Finding the biaxial strain in the (10-10) plane at which Si3N4 (P6_3/m) reaches a target mean nearest-neighbour distance

In this section I look for the biaxial strain in the (10-10) plane that brings the mean nearest-neighbour distance of Si3N4 (P6_3/m) to 1.737 Å, within 0.001 Å, with calculations done in MACE at the MACE-MPA-0 level. Only the settings -2.4, -1.6, -0.8 and 0 % were available for the runs.

The first run, at 0 %, gives 1.742 Å.

Physics gives a clear hint here: stretching a crystal usually moves its atoms apart. With the value too high, the next setting to try was −1.6 %, and it produced 1.729 Å.

A linear estimate from the last two runs puts the target near −0.62 %, so I chose the nearest available setting, −0.8 %, where the result is 1.736 Å.

As this falls within the allowed deviation from 1.737 Å, the search stopped here, having taken three runs in total.